Finding the biaxial strain in the (001) plane that sets the minimum direct gap of Sr2SiCN4 (C2/m)

For Sr2SiCN4 (C2/m) we seek the biaxial strain in the (001) plane that brings its minimum direct gap to 1.456 eV, allowing a tolerance of 0.010 eV. The calculations are run with WC in Quantum ESPRESSO 7.5. It should be borne in mind that the atomic positions and cell shapes come from a prior relaxation with PBEsol. It should be borne in mind that the computations are limited to -2.4, -1.6, -0.8 and 0 %.

We begin at 0 % and obtain 1.648 eV.

The opening run, at an extreme setting, gave too high a value. That leaves settings on a single side. Next is −0.8 %, with a result of 1.557 eV.

A straight line through the last two runs reaches the target at about −1.69 %. The nearest available setting is −1.6 %, which gives 1.452 eV.

The value is now close enough to 1.456 eV, and no further runs are needed.